Locating the pressure at which CdO (rock salt) attains a given elastic constant C11

Using PBEsol in VASP, we determined the pressure required for the elastic constant C11 of CdO (rock salt) to equal 287.2 GPa within 3.0 GPa. Runs are available at 0, 2, 4, 6 and 8 GPa and at no other settings.

The first run was performed at 4 GPa and gave 252.8 GPa.

The result lies below the target. To establish the trend, a second point was calculated at 2 GPa, giving 235.7 GPa.

The last two results, joined by a straight line, point to about 8.0 GPa. A calculation at the nearest available setting, 8 GPa, gave 285.6 GPa.

With this value inside the tolerance, the search was concluded.